Calculations with rSCAN in VASP were made one candidate at a time to find which of 8 crystals of space group P3m1 had an effective hole mass of 1.222 mₑ, with a tolerance of 0.010 mₑ. The crystal structures had been relaxed beforehand with r2SCAN. The table below lists the minimum direct gap of the candidates, taken from earlier calculations.

| candidate | minimum direct gap (eV) |
|---|---|
| Al3Ga3AsP5 | 1.826 |
| LaLuO3 | 4.829 |
| Mg5Hg3SeS7 | 0.946 |
| AlGaIn6N8 | 0.690 |
| AlIn2AsP2 | 1.423 |
| Al3Ga3Sb5As | 0.356 |
| AlGaInAs3 | 0.591 |
| Zn2BeS3 | 3.382 |

Among crystals of space group P3m1, a larger minimum direct gap had mostly gone with a larger effective hole mass in earlier results. The choice of candidates followed this trend. Starting with Mg5Hg3SeS7, the calculation gave 0.465 mₑ. The value lay below the target. The next candidate therefore had a larger minimum direct gap: LaLuO3, with 4.829 eV, which gave 1.226 mₑ. It was thus the crystal that had been looked for, with a result matching the target of 1.222 mₑ.